We look for a crystal with a mean nearest-neighbour distance of 2.50 Å, allowing 0.02 Å, among 10 crystals of space group R3m that contain chlorine. One candidate at a time is calculated with PBE+D3(BJ) in VASP 6.6.1. The table below lists each candidate with its mean atomic mass, which is known in advance.

| candidate | mean atomic mass (u) |
|---|---|
| YZrCl2 | 63 |
| InCuNCl | 57 |
| Zn2NCl | 45 |
| LiInPCl | 47 |
| ScCuPCl | 44 |
| AlAuPCl | 73 |
| AgBiAsCl | 107 |
| YInCl2 | 69 |
| ScCuSbCl | 66 |
| In2NCl | 70 |

Within crystals of space group R3m that contain chlorine, the mean nearest-neighbour distance has mostly been larger where the mean atomic mass is higher, according to earlier results. This rule, limited to crystals of space group R3m that contain chlorine, steers the choice of candidates.

The first candidate is InCuNCl, with a mean nearest-neighbour distance of 2.32 Å. Because this is too low, we try AlAuPCl, which has a higher mean atomic mass (73 u), and obtain 2.50 Å. At 2.50 Å, the value for AlAuPCl is close enough to 2.50 Å, so the search is complete after two runs.